To identify which of 10 sheets that contain chlorine reaches an ionisation energy of 6.85 eV within 0.04 eV, the ionisation energy is calculated candidate by candidate with r2SCAN+rVV10 as implemented in VASP.

The following table lists the candidates together with their mean nearest-neighbour distance, taken from earlier calculations.

```
candidate,form,mean nearest-neighbour distance (Å)
Sc2CCl2,3 layers,2.435
ScTeCl,single layer,2.451
Mg3ICl5,single layer,2.539
GaTeCl,single layer,2.326
CrCl3,single layer,2.345
CrClO,single layer,2.092
CdCl2,5 layers,2.484
Bi2BrClO2,single layer,2.584
CoCl2,2 layers,2.427
ZrNCl,2 layers,2.338
```

The choice of candidates was guided by earlier results for sheets that contain chlorine, according to which those with a larger mean nearest-neighbour distance mostly show a higher ionisation energy.

1. Calculation of Mg3ICl5 as the first candidate yields 7.52 eV.
2. This result is too high, so a crystal with a smaller mean nearest-neighbour distance is taken next: ZrNCl, with a mean nearest-neighbour distance of 2.338 Å. It gives 6.86 eV.

This crystal meets the target within the tolerance and is thus the one being looked for.